### A step-by-step search among crystals of three elements for a target band gap

In this example we search among 14 crystals of three elements. The goal is a band gap of 1.41 eV, within 0.20 eV. We run HSE03 calculations in VASP, one candidate after another. Before these calculations, the structures were relaxed. The method used for that step was PBEsol.

The table below lists the mean atomic mass of every candidate. These values are already known.

| candidate | structure | mean atomic mass (u) |
|---|---|---|
| AlCuSe2 | I-42d | 62.12 |
| ScGa3O6 | R3 | 35.01 |
| Ag6TeO6 | R-3 | 66.99 |
| LaLuO3 | Pnma | 72.38 |
| Pb2SeS | Imma | 131.36 |
| ScAlN2 | P3m1 | 24.99 |
| Hg2SeS | Cm | 128.05 |
| HgZnTe2 | P-4m2 | 130.29 |
| NbInS2 | P-6m2 | 67.96 |
| Cd4Se3S | P3m1 | 89.83 |
| ScAlN2 | C2/m | 24.99 |
| TaFeSb | half-Heusler | 119.52 |
| LiTaO3 | R3c | 47.18 |
| Ti3InN | Pm-3m | 54.49 |

Earlier results for crystals of three elements show a trend. Those with a higher mean atomic mass mostly have a smaller band gap. We use this to guide our choice. Let us begin with Pb2SeS. Its band gap is 0.49 eV. The target is higher than this. We move to a crystal with a lower mean atomic mass. That is TaFeSb, at 119.52 u. The result is 1.44 eV. This is the crystal we were looking for. The search stops here.